### The pressure needed for a target mean nearest-neighbour distance in Ti2CS (P6_3/mmc)

For Ti2CS (P6_3/mmc) we search for the pressure that gives a mean nearest-neighbour distance of 2.2033 Å within 0.0020 Å. Each run is an LDA calculation in VASP 6.6.1. Calculations can be done at 0, 2.5, 5 and 10 GPa, and at no other setting.

Our first setting is 5 GPa. It gives 2.1949 Å.

The value so far is too low. Since pressure usually brings the atoms closer together, the next setting to try is 0 GPa, which gives 2.2107 Å.

The linear estimate from the two latest results is about 2.3 GPa. At 2.5 GPa, the nearest available setting, the result is 2.2026 Å.

This is within the tolerance, and the search is complete after three runs.